## Searching among crystals of four elements for a target band gap

The task is to find, among 13 crystals of four elements, a crystal with a band gap of 1.42 eV, within 0.10 eV. Candidates are calculated one after another with LDA in CP2K 2026.2.

The table below lists the formation energy of every candidate, taken from earlier calculations.

```
candidate            formation energy (eV/atom)
La2TiZnO6 (R-3)                          −3.284
SiGeSn6O16 (Pmmm)                        −1.974
Y2MgNiAg (Cmmm)                          −0.388
ZnHg3Te2Se2 (Cm)                         −0.242
YScIn2N4 (R-3m)                          −1.129
Al2BAs2P (I-4m2)                         −0.229
Y6SiPbC2 (P4/mmm)                        −0.611
Al4InSbAs4 (Imm2)                        −0.360
Al6AsP2N3 (P31m)                         −0.801
Zn2CdBr4F2 (I4/mmm)                      −1.413
Al2GaB3N6 (P3m1)                         −1.164
Cu2HgGeTe4 (I-42m)                       −0.075
AlGaInN3 (P3m1)                          −0.832
```

Among crystals of four elements, a higher formation energy has mostly been found together with a smaller band gap in earlier results. The search makes use of this.

The search opens with La2TiZnO6. Its band gap is 3.02 eV. The value is above the target, which points to a higher formation energy. Accordingly, SiGeSn6O16 (formation energy −1.974 eV/atom) is calculated and gives 1.36 eV. This crystal is therefore the one that was sought, and the search ends here.